We wanted to find the pressure at which the maximum atomic spin moment of MgMn3Cd2Te6 (P4/mmm) came to 4.28 μB, within 0.01 μB, and answered this with PBE calculations in FLEUR. The structures used here had first been relaxed with a different method, PBEsol. Only 0, 1, 2 and 3 GPa were open to calculation, so the answer had to be chosen from among these values.

At 0 GPa, the first calculation gave 4.34 μB. With the first run at the end of the available range and its result too high, every remaining candidate lay on one side. We took 1 GPa next and obtained 4.31 μB. The linear estimate from the last two runs was about 2.0 GPa. The closest setting available was 2 GPa, and it gave 4.28 μB. The value was within the tolerance of the target, which ended the search.